Which of 9 crystals that contain niobium has a density of 12.87 g/cm³, within 0.20 g/cm³? The density is calculated for one candidate at a time, with r2SCAN in VASP 6.6.1.

For every candidate, the mean atomic mass is known in advance and given below.

| candidate | mean atomic mass (u) |
|---|---|
| TaNb2P3 (Immm) | 76.6 |
| Ta3NbW4 (Pmmm) | 171.4 |
| Ca2NbSnO6 (P4/mmm) | 38.8 |
| TaNb3N4 (C2) | 64.5 |
| Ti2NbCo9 (Cmmm) | 59.9 |
| ZrNb3N4 (Pm-3m) | 53.2 |
| Nb2WO6 (P4_2/mnm) | 51.7 |
| TiTa3Nb2C3 (Cm) | 90.3 |
| TaNb2VN4 (P3m1) | 59.2 |

Among crystals that contain niobium, a higher mean atomic mass mostly goes with a higher density, according to earlier results. The search uses this to choose the next candidate.

Calculating TaNb2P3 first gives a density of 7.83 g/cm³.

To bring the value up, the search moves to a higher mean atomic mass. With 171.4 u, Ta3NbW4 is chosen, and it gives 16.86 g/cm³.

This is too high, so a crystal with a lower mean atomic mass is tried next: TiTa3Nb2C3, whose mean atomic mass is 90.3 u. It gives 10.88 g/cm³.

The search ends here without a match. From the results so far and the rule that guided the search, the wanted crystal should have a mean atomic mass between 90.3 u and 171.4 u, but none of the untried candidates falls in that range. The closest result came from TiTa3Nb2C3, at 10.88 g/cm³.